### Searching among crystals of space group R-3c for a wanted band gap

We search among 11 crystals of space group R-3c for one whose band gap equals 0.831 eV to within 0.090 eV. Each candidate is calculated in turn, using PBEsol in the unnamed plane-wave code. From earlier calculations, we know the formation energy of each candidate. The values are collected in the table below.

```
candidate  formation energy (eV/atom)
LiBiO3                         -1.246
AlInO3                         -2.285
Zr3C2                          -0.696
Cs6Cl4O                        -1.783
CuPd2Sn3                       -0.388
LiBiSe3                        -0.236
ScInO3                         -2.486
NiCO3                          -1.159
LuAlO3                         -3.327
LiBiS3                         -0.194
In2O3                          -1.625
```

For crystals of space group R-3c, earlier results suggest that the formation energy and the band gap tend to move in opposite directions: a higher formation energy mostly comes with a smaller band gap. This guides the choice of candidates.

Our first calculation is for Cs6Cl4O, and it returns a band gap of 2.262 eV.

Since the value lies above the target, we turn to a crystal with a higher formation energy, namely Zr3C2 with -0.696 eV/atom, and obtain 0.000 eV.

From the last two points, a straight line reaches the target at a formation energy of about -1.095 eV/atom. We therefore calculate NiCO3, whose formation energy of -1.159 eV/atom is closest, and obtain 0.859 eV.

Because this result meets the target of 0.831 eV within the tolerance, this crystal is the one the search was after.